### Finding the pressure that gives GaAs (zinc blende) a chosen change in volume per atom

Question: at which pressure does the change in volume per atom of GaAs (zinc blende) reach -2.285 %, within 0.100 %? Calculations with PBE+D3 in Quantum ESPRESSO answer it. The accessible settings are limited to 0.5, 1, 1.5 and 2 GPa.

The search starts at 0.5 GPa, which gives -0.740 %.

Since the first run sat at one end of the range and came out too high, only the settings on the opposite side are left. 1.5 GPa is next and gives -2.227 %.

This lies within the tolerance of the target, so no further run is needed. Total: two runs.